This section searches 11 crystals that contain lead for a crystal with a minimum direct gap of 2.422 eV, to within 0.090 eV. Each candidate in turn is calculated in GPAW 26.7.0 with PBEsol. Geometries were taken from an earlier relaxation with r2SCAN.

The table below lists the mean atomic mass of each candidate, which is already known.

| candidate | structure | mean atomic mass (u) |
|---|---|---|
| Cd2PbSe3 | P3m1 | 111.5 |
| Pb2TeS | R-3m | 143.5 |
| ZrSnPb2O6 | Fm-3m | 72.0 |
| SrPbTe2 | R-3m | 137.5 |
| Ca2ZrPbO6 | Fm-3m | 47.5 |
| SnPbB2O6 | R-3 | 44.4 |
| PbZrO3 | Pbam | 69.3 |
| KPbBr3 | Pnma | 97.2 |
| KPb2Br5 | I4/mcm | 106.6 |
| Ti2SnPb3O9 | Pm | 65.3 |
| Ca3PbSe4 | Pmmm | 80.4 |

Within crystals that contain lead, earlier results show the minimum direct gap mostly falling as the mean atomic mass rises, so that a higher mean atomic mass points to a smaller minimum direct gap. This guides the selection.

We begin with SnPbB2O6, which gives 3.804 eV. Above the target as it is, this result calls for a crystal with a higher mean atomic mass. The choice falls on Ca3PbSe4, with 80.4 u, which gives 1.979 eV. A linear estimate from the two latest results places the target near a mean atomic mass of 71.7 u. Among the remaining candidates, ZrSnPb2O6 (72.0 u) is closest, and its result is 2.449 eV. With this result inside the tolerance, the search among the crystals stops here.